Selection of a crystal by minimum direct gap from crystals of two elements

Among 16 crystals of two elements, a crystal with a minimum direct gap of 3.482 eV, within 0.200 eV, was sought. Candidates were calculated one after another with PBE+SOC in Elk. Before these calculations, all structures had been relaxed using PBEsol.

The table below gave the known mean atomic mass of each candidate.

```
candidate    structure  mean atomic mass (u)
SnTe         rock salt                   123
RbCl         rock salt                    60
PbBr2         fluorite                   122
CdS          rock salt                    72
RbI          rock salt                   106
AgCl         rock salt                    72
SrS          rock salt                    60
SrSe         rock salt                    83
SrH2          fluorite                    30
SnSe         rock salt                    99
CaBr2         fluorite                    67
CaF2          fluorite                    26
CdF2          fluorite                    50
AlN          rock salt                    20
KCl          rock salt                    37
InP        zinc blende                    73
```

Earlier results for crystals of two elements had shown that those with a higher mean atomic mass mostly had a smaller minimum direct gap. This guided the choice of candidates.

PbBr2 was calculated first and gave 2.797 eV. The value lay below the target. RbI, with a lower mean atomic mass of 106 u, was calculated next and gave 3.626 eV. This was the crystal that had been looked for, and the search ended.